# Control of lattice parameter a in BaTi3O6 (P4/mmm) by pressure

We determine, with PET-OMat-S calculations in UPET, the pressure that brings the lattice parameter a of BaTi3O6 (P4/mmm) to 3.8808 Å within 0.0040 Å. Calculations are available only at 0, 3, 6 and 12 GPa.

At 6 GPa, the first run yields 3.9201 Å. It is known that pressure usually shortens the lattice parameters. With the value so far too high, the search moves to 12 GPa, which yields 3.8834 Å. At 12 GPa the value is 3.8834 Å, which meets the target of 3.8808 Å. The search took two runs.